**Tuning the mean nearest-neighbour distance of TiPtSe4 (P-3m1) by biaxial strain in the (0001) plane**

For TiPtSe4 (P-3m1), the mean nearest-neighbour distance should reach 2.5499 Å, give or take 0.0010 Å. The setting varied is the biaxial strain in the (0001) plane, and each run uses rev-vdW-DF2 in VASP. Runs are available only at the following settings: -2, -1, 0, +1 and +2 %.

At -1 %, the starting point, the result is 2.5423 Å. So far the result is too low. It is known that stretching a crystal usually moves its atoms apart, which points the search toward 0 %. That run gives 2.5493 Å. That is within the tolerance, so the search ends here.